We calculate the mean nearest-neighbour distance of 14 crystals of space group Pmm2 one by one with PBEsol in VASP until one lands within 0.040 Å of 2.557 Å. We have the mean atomic mass for all candidates in advance, as listed here.

<table>
<tr><th>candidate</th><th>mean atomic mass (u)</th></tr>
<tr><td>K2InTlSe2O2</td><td>73</td></tr>
<tr><td>DyZrHf2</td><td>153</td></tr>
<tr><td>Zr2NbGeO8</td><td>40</td></tr>
<tr><td>ScNbPb2O6</td><td>65</td></tr>
<tr><td>TaNb5C6</td><td>60</td></tr>
<tr><td>TiSiSnC</td><td>52</td></tr>
<tr><td>Zr3NbO8</td><td>41</td></tr>
<tr><td>SiPbC2</td><td>65</td></tr>
<tr><td>Zr2HfVN4</td><td>58</td></tr>
<tr><td>Rb2TaNbO6</td><td>54</td></tr>
<tr><td>CrNiAs</td><td>62</td></tr>
<tr><td>ZrHfTi2Si4</td><td>60</td></tr>
<tr><td>InAgTeSe</td><td>107</td></tr>
<tr><td>MgZrHf2</td><td>118</td></tr>
</table>

For crystals of space group Pmm2, earlier results link a higher mean atomic mass to a larger mean nearest-neighbour distance in most cases, and the search follows this trend. Starting with DyZrHf2, we obtain 3.137 Å. Above target. Next comes InAgTeSe, with a lower mean atomic mass (107 u), and the result is 2.648 Å. Too high. The next choice is ScNbPb2O6, with a lower mean atomic mass of 65 u, and it returns 2.038 Å. That is too low, so the next candidate has a higher mean atomic mass: K2InTlSe2O2, at 73 u. It gives 2.385 Å. The search ends without a match. The results so far and the search rule put the wanted crystal at a mean atomic mass between 73 u and 107 u, but no untried candidate falls in that range. The closest result belongs to InAgTeSe, at 2.648 Å.